Searching single layers that contain selenium for a target band gap

Among 13 single layers that contain selenium, the question is which has a band gap of 1.24 eV, within 0.07 eV. To answer it, candidates are calculated in turn with rev-vdW-DF2 in Quantum ESPRESSO.

Earlier calculations give the mean nearest-neighbour distance for every candidate, as listed below.

```
candidate  mean nearest-neighbour distance (Å)
Ti3Te2Se4                                2.600
Bi2Se3                                   2.912
ZrHfSe3S                                 2.617
W2SeS3                                   2.434
GeSn2Se6                                 2.622
GaSe                                     2.466
Sn2SeS3                                  2.610
Ge4SeS3                                  2.453
Pd2TeSe3                                 2.475
GaInSeS                                  2.513
Mo2Se3S                                  2.471
GeBi2Se4                                 2.831
ZrSeS2                                   2.410
```

Within single layers that contain selenium, the band gap has mostly been smaller where the mean nearest-neighbour distance is larger, according to earlier results. This rule, limited to single layers that contain selenium, steers the choice of candidates.

1. The first calculation, for ZrHfSe3S, gives a band gap of 0.50 eV.
2. The value is too low. A smaller mean nearest-neighbour distance should help, so Ge4SeS3 (2.453 Å) is next. Its result is 1.17 eV.

This is close enough to 1.24 eV, so this crystal is the answer to the search.